The question here is at which strain along [0001] under uniaxial stress the minimum direct gap of Si4SnC5 (P3m1) comes to 2.334 eV, to within 0.010 eV. Calculations with WC in PySCF are used to find it. The crystal structures were not relaxed with the same method. That step had already been done with PBEsol. The settings open to us are limited to -2, -1, 0, +1 and +2 %, so only these can be considered.

A first run at 0 % gives a value of 2.393 eV.

The value is above the target. With only one run we cannot yet tell the direction, so we try +2 % next, which gives 2.265 eV.

Fitting a straight line to the last two points, we expect the target at roughly +0.9 %. The closest available choice, +1 %, yields 2.332 eV.

This is within the tolerance, so the search ends here.

Let us collect the runs from this section in one table, keeping the order in which they were done.

| strain (%) | minimum direct gap (eV) |
|---|---|
| 0 | 2.393 |
| 2 | 2.265 |
| 1 | 2.332 |